The question addressed here is which strain along [110] under uniaxial stress gives ScF3 (ReO3 type) a minimum direct gap of 6.806 eV, to within 0.006 eV. Runs are carried out with LDA in GPAW. Calculations can be run only at the following settings: -3, -2, -1 and 0 %.

Starting at 0 % yields 6.923 eV. Next is −1 %, which gives 6.902 eV. It was chosen because the first run, at an extreme of the range, gave a value above the target, so only one side of the range was left to search. The last step went the right way but not far enough, so the next run is at −2 %, further on. It gives 6.861 eV. Fitting a straight line to the last two results puts the target at roughly −3.3 %. The closest setting that can be used is −3 %, and it gives 6.805 eV. The search therefore stops at −3 %, where the value of 6.805 eV meets the target of 6.806 eV. In all, four runs were needed.

A summary of the runs, in the order in which they were undertaken, is given in the following table.

| strain (%) | minimum direct gap (eV) |
|---|---|
| 0 | 6.923 |
| −1 | 6.902 |
| −2 | 6.861 |
| −3 | 6.805 |